At what biaxial strain in its plane does MoTeS (single layer) reach a maximum zone-centre phonon frequency without LO shift of 413 cm⁻¹, to within 2 cm⁻¹? To find out, we run PET-OMat-S calculations in UPET 0.3.1 at several settings. Only the following settings are available for runs: -2, -1, 0, +1 and +2 %.

The first run, at 0 %, gives 418 cm⁻¹. This is too high. To find out which way the value moves, we make a second run at -2 % and get 427 cm⁻¹. Going by a straight line through the two latest results, the target should be at roughly +1.1 %. So we take +1 %, the nearest available, and obtain 410 cm⁻¹. The search ends without a match. The target 413 cm⁻¹ lies between the results for 0 % and +1 %, which are neighbouring settings, but neither result is within the tolerance. The closest is +1 %, with 410 cm⁻¹. A straight line between the two results reaches the target at about +0.6 %.

Here is the full list of runs described above, from first to last.

| strain (%) | max. phonon at Γ, no LO shift (cm⁻¹) |
|---|---|
| 0 | 418 |
| -2 | 427 |
| 1 | 410 |